Calculations with PBE, run in GPAW, are used to find the strain along [010] under uniaxial stress that gives CaYAl8 (Cmmm) a mean nearest-neighbour distance of 2.7303 Å within 0.0010 Å. Runs may be made at -1.2, 0, +1.2 and +2.4 %. No other settings are possible.

The initial run at +1.2 % gives a value of 2.7259 Å. As stretching a crystal usually moves its atoms apart, and the present result is too low, the setting +2.4 % lies on the appropriate side. Its run gives 2.7333 Å. Result: no setting found. The target (2.7303 Å) lies between the values from +1.2 % and +2.4 %, two neighbouring settings, and both miss the tolerance. The closest value is 2.7333 Å, from +2.4 %. A linear estimate between them gives about +1.9 %.